**Finding the pressure that gives BaMg2Sb2 (P-3m1) the wanted band gap**

For BaMg2Sb2 (P-3m1), the band gap should come to 0.757 eV, within 0.005 eV, and the task is to find the pressure that does this. Calculations are made with AM05 in Quantum ESPRESSO 7.5. Runs are possible only at the following settings: 0, 1.5, 3 and 4.5 GPa.

Starting at 0 GPa, the calculation gives 0.849 eV.

The starting point was the extreme setting, and the value it produced was too high. Because no setting lies further out, the remaining candidates are all on one side. Running 1.5 GPa gives 0.816 eV.

From the last two runs, a linear estimate gives 4.2 GPa. The closest setting available is 4.5 GPa, and it gives 0.754 eV.

With this result inside the tolerance, the search is complete after three runs.